At which biaxial strain in the (100) plane does YScSb4 (Amm2) reach a mean nearest-neighbour distance of 3.1162 Å, within 0.0007 Å? This is determined by calculations with PET-OMat-S in UPET. Calculations are available only at -3.6, -2.4, -1.2 and 0 %.

The first run, at 0 %, gives 3.1205 Å.

−1.2 % is chosen next. The value so far is too high, and stretching a crystal usually moves its atoms apart. The run with −1.2 % gives 3.1184 Å.

A straight line through the last two runs reaches the target at about −2.5 %. The nearest available setting is −2.4 %, which gives 3.1148 Å.

No setting reaches the target. −2.4 % and −1.2 % are neighbouring settings whose results bracket 3.1162 Å, but neither lies within the tolerance. The closest is −2.4 %, with 3.1148 Å. Linear interpolation between the two results reaches 3.1162 Å at about −1.9 %.